Screening of crystals with the spinel structure for a chosen maximum zone-centre phonon frequency without LO shift

The question is which of 12 crystals with the spinel structure has a maximum zone-centre phonon frequency without LO shift of 680.58 cm⁻¹, within 7.00 cm⁻¹. The maximum zone-centre phonon frequency without LO shift is calculated with PBE in the unnamed plane-wave code, one candidate at a time. The mean nearest-neighbour distance of each candidate is known from earlier calculations. The values are listed below.

```
candidate  mean nearest-neighbour distance (Å)
ZnCr2S4                                   2.37
Mg2TiO4                                   1.92
MnIn2O4                                   2.13
CdRh2O4                                   2.09
ZnRh2O4                                   2.04
MgIn2O4                                   2.10
In2CuO4                                   2.10
MgRh2O4                                   2.04
In2CdO4                                   2.22
AlPt2O4                                   1.94
Mg2SnO4                                   2.02
Cu2SnO4                                   2.05
```

Guide for the search: earlier results for crystals with the spinel structure. In these, the maximum zone-centre phonon frequency without LO shift is mostly lower where the mean nearest-neighbour distance is larger.

Run 1: ZnCr2S4. Result: 366.06 cm⁻¹. Since the value is too low, Mg2TiO4 follows. Its mean nearest-neighbour distance of 1.92 Å is smaller. The calculation gives 747.32 cm⁻¹. A straight line through the last two results puts the target at a mean nearest-neighbour distance of about 2.00 Å. Among those left, Mg2SnO4 comes nearest, at 2.02 Å. It gives 678.40 cm⁻¹. The tolerance is met. This crystal is the result of the search.